Calculations with GFN1-xTB in tblite were used to establish at which pressure the change in volume per atom of GaAlAs2 (P3m1) comes to −2.887 %, with a tolerance of 0.100 %. The runs are restricted to the settings 0.5, 1, 1.5 and 2 GPa.

Starting at 0.5 GPa gave −0.791 %. The first run was made at the extreme end of the available settings, and its result was too high. Only settings on one side therefore remain, and 1.5 GPa was taken next. It gave −2.278 %. A straight line through the last two runs reaches the target at about 1.91 GPa. The nearest available setting, 2 GPa, gave −2.952 %. This lies within the tolerance, and the search was completed.

A complete list of the runs, in the order in which they were performed, is given in the table below.

<table>
<tr><th>pressure (GPa)</th><th>change in volume (%)</th></tr>
<tr><td>0.5</td><td>−0.791</td></tr>
<tr><td>1.5</td><td>−2.278</td></tr>
<tr><td>2</td><td>−2.952</td></tr>
</table>